### Searching crystals that contain hafnium for a target band gap

Which of 9 crystals that contain hafnium has a band gap of 1.09 eV, within 0.09 eV? Candidates were calculated one after another with PBE in ABINIT 10.8.3. All calculations were performed on structures relaxed beforehand with PBE+D3(BJ).

The table below lists the known mean atomic mass of each candidate.

| candidate | structure | mean atomic mass (u) |
|---|---|---|
| ZrHfSeS3 | P3m1 | 74.14 |
| Hf2BrN2Cl | Pmm2 | 83.39 |
| ZrHfI8 | P2 | 128.49 |
| HfSe2 | CdI2 type | 112.14 |
| Hf2TeS3 | P3m1 | 96.79 |
| HfSnS4 | P3m1 | 70.91 |
| HfS2 | CdI2 type | 80.87 |
| HfTe2 | CdI2 type | 144.56 |
| ZrHfCl8 | P2 | 55.33 |

In earlier results for crystals that contain hafnium, those with a higher mean atomic mass were mostly found to have a smaller band gap, and the candidates were selected accordingly.

We began with ZrHfSeS3, whose band gap comes out as 0.40 eV.

The result falls short of the target. Moving to a lower mean atomic mass, we calculated ZrHfCl8 (55.33 u) and obtained 3.61 eV.

Assuming a linear relation between the last two points, the target corresponds to a mean atomic mass of roughly 70.10 u. Among the candidates left, HfSnS4 is closest at 70.91 u, and it yields 1.04 eV.

Since its value matches the target of 1.09 eV within the tolerance, this crystal is the one that was looked for.